**Which of the crystals that contain yttrium has the wanted formation energy**

A formation energy of -3.590 eV/atom, to within 0.100 eV/atom, is wanted from among 11 crystals that contain yttrium. The formation energy is worked out in the unnamed plane-wave code with r2SCAN, one crystal at a time. The table lists the volume per atom for each candidate, taken from earlier calculations.

| candidate | volume per atom (Å³) |
|---|---|
| La3YAl4O12 (Im-3m) | 10.64 |
| YAlInN3 (P3m1) | 11.84 |
| Y3Zn2Pd (P4/mmm) | 22.16 |
| YTaO4 (Pmn2_1) | 21.90 |
| LiY6In (P-6m2) | 29.47 |
| Y2ScAg3O6 (C2/m) | 15.54 |
| Y4P2Te3 (P-43m) | 37.14 |
| Y4In3Cu (Im-3m) | 25.39 |
| Y5Si3B (P6_3/mcm) | 22.48 |
| Th3YN4 (Pm-3m) | 16.72 |
| Y2ScCuAg2O6 (C2) | 15.17 |

Among crystals that contain yttrium, a larger volume per atom has mostly gone with a higher formation energy in earlier results. The search uses this as a guide, within crystals that contain yttrium.

The search starts with Th3YN4, whose formation energy comes out at -1.776 eV/atom.

Since the value is too high, YAlInN3 is chosen for its smaller volume per atom of 11.84 Å³. Its result is -0.918 eV/atom.

For YAlInN3, the result moved away from the target rather than towards it. Volume per atom is therefore not the whole story. The search continues. Since the value is too high, La3YAl4O12 is chosen for its smaller volume per atom of 10.64 Å³. Its result is -3.590 eV/atom.

This is the crystal in question, and the search ends.